Screening crystals of space group R-3c by minimum direct gap

Target: a minimum direct gap of 4.50 eV, within 0.20 eV. Candidates: 9 crystals of space group R-3c. Each is calculated in turn with LDA, using GPAW 26.7.0. Before these calculations, each structure was relaxed with r2SCAN.

The mean atomic mass of each candidate is already known:

| candidate | mean atomic mass (u) |
|---|---|
| Lu2S3 | 89.22 |
| LuAlO3 | 49.99 |
| LiBiO3 | 52.78 |
| Lu2O3 | 79.59 |
| LuScO3 | 53.58 |
| CaCO3 | 20.02 |
| Lu2Te3 | 146.55 |
| LuBO3 | 46.76 |
| Y2O3 | 45.16 |

The choice uses a trend from earlier results for crystals of space group R-3c: where the mean atomic mass is higher, the minimum direct gap is mostly smaller.

First candidate: LiBiO3, with 0.86 eV. Since the value is too low, the next candidate has a lower mean atomic mass: CaCO3, with 20.02 u. Result: 5.07 eV. Since the value is too high, the next candidate has a higher mean atomic mass: Y2O3, with 45.16 u. Result: 4.46 eV. The search is over: this is the crystal sought. Total: three runs.